The question is which of 16 crystals that contain tin has a minimum direct gap of 0.800 eV, within 0.040 eV. The minimum direct gap is calculated with PBE+D3(BJ) in VASP 6.6.1, one candidate at a time. Known values of the formation energy from earlier calculations are listed for all candidates.

| candidate | formation energy (eV/atom) |
|---|---|
| CaZnSn2O4 (P4mm) | -1.67 |
| PtSn2Se2S4 (C2/m) | -0.48 |
| ZrSn4Se10 (P-3m1) | -0.56 |
| SnPbAsP (R3m) | 0.09 |
| Sn3Se5S (P3m1) | -0.39 |
| SnPbSbP (R3m) | 0.15 |
| PtSn2SeS5 (Cm) | -0.50 |
| SrCa2SnF8 (P4mm) | -3.34 |
| HfSn4S10 (C2/m) | -0.74 |
| ZrSn4S10 (P-3m1) | -0.76 |
| Sn3SeS5 (Cm) | -0.50 |
| MgCdSnO3 (P4mm) | -1.50 |
| MgSnO2 (Amm2) | -1.76 |
| GeSnSe2S2 (Pm) | -0.31 |
| Sn5SeS9 (P3m1) | -0.51 |
| HfSn2Se2S4 (Cm) | -0.80 |

Earlier results for crystals that contain tin show a trend. Those with a higher formation energy mostly have a smaller minimum direct gap. This guides the choice of candidates. Run 1: CaZnSn2O4. Result: 1.763 eV. Since the value is too high, Sn5SeS9 follows. Its formation energy of -0.51 eV/atom is higher. The calculation gives 1.206 eV. Too high. The next pick is SnPbAsP, whose formation energy is higher, at 0.09 eV/atom. It gives 0.653 eV. The last result is too low. A crystal with a lower formation energy is next. This is GeSnSe2S2, with a formation energy of -0.31 eV/atom. It gives 0.374 eV. The result for GeSnSe2S2 moved away from the target. This goes against the rule of thumb. The formation energy is not all that counts. Since the value is too low, Sn3SeS5 follows. Its formation energy of -0.50 eV/atom is lower. The calculation gives 1.093 eV. The value lies above the target. So the next candidate should have a higher formation energy. Sn3Se5S is chosen, at -0.39 eV/atom. Its result is 0.789 eV. This is the crystal looked for. The search concludes.